Among 11 crystals of space group P3m1, the workflow seeks one with a volume per atom within 0.300 Å³ of 20.383 Å³, calculating the volume per atom with MS2 in GPAW 26.7.0 for one candidate at a time.

Each candidate is listed with its known mean atomic mass:

\begin{tabular}{lr}
\hline
candidate & mean atomic mass (u) \\
\hline
Zn5CdSe2S4 & 60.46 \\
Ga2AsP & 61.34 \\
Al2InAsP2 & 50.94 \\
Si5Ge & 35.51 \\
SiGe2Sn & 73.01 \\
AlIn3SbAs3 & 89.75 \\
In2AsP & 83.88 \\
CuBiNF & 76.38 \\
Cd2TeSe & 107.85 \\
Al2AsP & 39.96 \\
Ga6SbAs5 & 76.23 \\
\hline
\end{tabular}

Earlier results for crystals of space group P3m1 indicate that those with a higher mean atomic mass mostly have a larger volume per atom, and the search uses this.

Ga2AsP comes first and gives 21.816 Å³. Next, with a lower mean atomic mass: Zn5CdSe2S4 (60.46 u), giving 21.477 Å³. This is too high, so the next candidate has a lower mean atomic mass: Al2InAsP2, with 50.94 u. It gives 22.826 Å³. The step to Al2InAsP2 led away from the target, which shows that mean atomic mass is only a rough guide. The search proceeds. To lower the result, Al2AsP is tried, with a lower mean atomic mass of 39.96 u. It gives 21.706 Å³. The result lies above the target, so the search moves to a lower mean atomic mass. Si5Ge, at 35.51 u, gives 20.506 Å³. This crystal is the match, found after five runs.